# Screening crystals of space group Pm by minimum optical phonon frequency

The task is to find which of 9 crystals of space group Pm has a minimum optical phonon frequency of 24 cm⁻¹, within 1 cm⁻¹. We calculate the minimum optical phonon frequency for one candidate at a time with rVV10 in the unnamed code.

The table below lists the volume per atom of each candidate, taken from earlier calculations.

\begin{tabular}{lr}
\hline
candidate & volume per atom (Å³) \\
\hline
As3PSe6 & 24.5 \\
Ge3SnTe2Se2 & 28.5 \\
Ge7SnSe7S & 25.2 \\
Ag2C2SN2O & 17.4 \\
Sn4Te2SeS & 31.2 \\
Au2C2SN2O & 18.1 \\
Cu2C2SN2O & 16.1 \\
SnPb3Te2Se2 & 33.2 \\
HfTiS6 & 20.1 \\
\hline
\end{tabular}

We can use a trend from earlier results here. For crystals of space group Pm, those with a larger volume per atom mostly have a lower minimum optical phonon frequency.

We start with As3PSe6, which gives 53 cm⁻¹.

Too high. We pick SnPb3Te2Se2, whose volume per atom is larger at 33.2 Å³, and obtain 23 cm⁻¹.

With this result, the crystal we were after has been found.